The question for Ta6NbC7 (R-3m) is at which pressure its lattice parameter a reaches 3.1341 Å, within 0.0020 Å. We answer it with MACE-MPA-0 calculations in MACE. We can run the calculations at 0, 3, 6, 9 and 12 GPa and at no other settings.

First up is 0 GPa, giving 3.1643 Å. So far the result is too high. We know that pressure usually shortens the lattice parameters, so that points to 6 GPa as the next setting. It gives 3.1481 Å. From the last two runs, a linear estimate lands at about 11.2 GPa. The closest setting we can use is 12 GPa. Result: 3.1330 Å. The search ends here, since this is within the tolerance. Total: three runs.